# Density search among crystals of three elements

Goal: a density of 7.66 g/cm³, within 0.20 g/cm³, among 12 crystals of three elements. Method rev-vdW-DF2, program VASP, one crystal per run. Known mean atomic mass for all candidates:

```
candidate  structure  mean atomic mass (u)
AlBP2           P3m1                 24.93
FeAgH4          Cmmm                 27.96
PbBi2Te4         R3m                162.22
ZrSn2Se6        C2/m                 89.16
Pt2SeS3         P3m1                 94.22
Zn3PbO4          R3m                 58.42
BaPbO2        Pmc2_1                 94.13
Si5GeC4         P3m1                 26.11
Mo3SnTe8        Pmm2                118.95
Ga2TeSe         P3m1                 86.50
B8SbN7          Fmm2                 19.14
WMo2S6         P-6m2                 63.12
```

The choice of candidates relies on earlier results for crystals of three elements, in which a higher mean atomic mass has mostly come with a higher density.

B8SbN7 first. Result 3.04 g/cm³. Below target, so higher mean atomic mass next: Mo3SnTe8, mean atomic mass 118.95 u, gives 7.27 g/cm³. This is too low, so the next candidate has a higher mean atomic mass: PbBi2Te4, with 162.22 u. It gives 7.72 g/cm³. This is the crystal sought. Search closed.